The question addressed here is at which pressure the band gap of Sc3GaO6 (R-3) equals 4.212 eV to within 0.010 eV. Calculations with PBE in VASP 6.6.1 are used to answer it. The available runs are restricted to the settings 0, 3, 6 and 12 GPa.

A first calculation at 0 GPa gives 4.185 eV.

Because the initial run was made at the extreme setting and its value was too low, the search could continue in one direction only. At 6 GPa the value is 4.274 eV.

A linear estimate from the last two runs places the target near 1.8 GPa. The closest setting available, 3 GPa, yields 4.242 eV.

Neither 0 GPa nor 3 GPa, which are neighbours among the available settings, gives a result within the tolerance, although the target of 4.212 eV lies between them. The nearest is 0 GPa with 4.185 eV. Interpolating linearly, the target would be reached at about 1.4 GPa.